Calculations with PBEsol in Quantum ESPRESSO 7.5 determine at which pressure the lattice parameter c of TiSi2 (Fddd) reaches 8.4017 Å, to within 0.0100 Å. Only the settings 0, 4, 8, 12 and 16 GPa can be computed.

The first run, at 0 GPa, gives 8.5096 Å. So far the result is too high. Because pressure usually shortens the lattice parameters, the search moves to 8 GPa. The result there is 8.4028 Å. The result lies close enough to 8.4017 Å, within the tolerance, and the search is complete.